The question is at which biaxial strain in the (111) plane the Drude plasma energy of Ti (fcc) reaches 5.47 eV, within 0.01 eV. This is answered by calculations with r2SCAN in the unnamed code. The available settings are limited to -0.8, 0, +0.8 and +1.6 %.

The first run, at +0.8 %, gives 5.56 eV. This is too high, and from one run the direction to go is not known, so a second run is made at -0.8 %. It gives 5.72 eV.

From a straight line through the two most recent results, the target should be met near +1.70 %. The run was made at +1.6 %, the nearest possible setting, giving 5.47 eV. The result is close enough to the target of 5.47 eV, and three runs were needed in total.

All runs described above are listed below in the order in which they were carried out.

```
strain (%)  Drude plasma energy (eV)
0.8                             5.56
-0.8                            5.72
1.6                             5.47
```